Calculations in VASP with PBEsol are used here. They should find the biaxial strain in the (0001) plane at which ScAlO3 (R3c) reaches a band gap of 4.589 eV, within 0.020 eV. Only a limited set of settings is available. It consists of -1.6, -0.8, 0, +0.8 and +1.6 %.

We start at +1.6 %. The result is 4.502 eV. At the end of the range, the first run gave a value that is too low. That leaves settings on one side only. Next is 0 %, which gives 4.704 eV. Draw a straight line through the last two results. It hits the target at about +0.91 %. We run the nearest setting, +0.8 %, and get 4.602 eV. That is close enough to 4.589 eV. The search stops after three runs.